The objective is an ionisation energy of 5.191 eV for GaAlAs2 (R3m), to within 0.005 eV, by adjusting the thickness of a film with (11-20) faces. Each run is a PBEsol calculation in VASP. Only the following settings can be evaluated: 4, 6, 8 and 10 Å.

A first calculation at 4 Å yields 5.436 eV. With the first run at the limit of the range giving too high a value, the remaining settings all lie on one side of it. Of these, 8 Å is taken next. The result is 5.179 eV.

Since the target is bracketed by the runs at 4 Å and 8 Å, an intermediate setting of 6 Å is chosen. The result is 5.192 eV. This satisfies the tolerance, and the search is concluded.